## Ge (P6_3/mmc) with the biaxial strain in the (0001) plane varied to match a required density

Task: find the biaxial strain in the (0001) plane that gave Ge (P6_3/mmc) a density of 5.118 g/cm³, to within 0.010 g/cm³. The calculations were done with GFN1-xTB in tblite 0.8.0. The available settings were -3, -2, -1 and 0 %, and no calculations were made between or beyond them.

A first run was made at 0 %. It gave 4.953 g/cm³. The result so far was too low. Since stretching a crystal usually lowers its density, the next run used -2 %, which gave 5.091 g/cm³.

The direction was right, though the step was too small. A run at -3 %, further along, gave 5.161 g/cm³. The search stopped at the neighbouring settings -3 % and -2 %. Their results enclosed the target of 5.118 g/cm³, yet neither came within the tolerance. Of the two, -2 % came closer, giving 5.091 g/cm³. Interpolating in a straight line gave an estimate of about -2.4 %.

The runs, in the order in which they were made, were as follows.

| strain (%) | density (g/cm³) |
|---|---|
| 0 | 4.953 |
| -2 | 5.091 |
| -3 | 5.161 |